We're looking among 10 point defects in crystals that contain zirconium for one with a substitution energy of 2.922 eV, give or take 0.100 eV. Each candidate is calculated with PBE in the unnamed plane-wave code, one after the other.

Each candidate's distance to the site's neighbours is already known from earlier calculations, and the table shows them.

```
candidate,crystal structure,defect,mean distance to neighbours (Å)
BaZrO3,I4/mcm,"Sc-doped, cell of 30 atoms",2.13
ZrHfGe2O8,I-4,"Bi-doped, cell of 24 atoms",2.12
ZrTi2Pb3O9,Cmm2,"Al-doped, cell of 30 atoms",1.80
Zr2HfTiSi4,Pm,"Mo-doped, cell of 32 atoms",2.66
ZrNbN2,P-6m2,"O-doped, cell of 36 atoms",2.30
Zr4Pd3PtSi4,Pm,"Sc-doped, cell of 24 atoms",3.08
Zr3HfO8,Pmm2,"Y-doped, cell of 48 atoms",2.25
ZrHfC2,R-3m,"Mo-doped, +1% biaxial strain in the (0001) plane, cell of 32 atoms",2.28
ZrSi2,Cmcm,"Ga-doped, +1.2% biaxial strain in the (001) plane, cell of 30 atoms",2.76
ZrHf,WC type,"Sc-doped, cell of 36 atoms",3.19
```

For point defects in crystals that contain zirconium, the distance to the site's neighbours and the substitution energy have mostly moved in opposite directions in earlier results: a larger distance to the site's neighbours, a lower substitution energy. That tells us where to look next. Let's begin with Ga-doped ZrSi2. Its substitution energy is −0.043 eV. The value is below the target, so we move to Al-doped ZrTi2Pb3O9, with its smaller distance to the site's neighbours of 1.80 Å. It gives 2.860 eV. So this crystal is the match, and the search ends after two runs.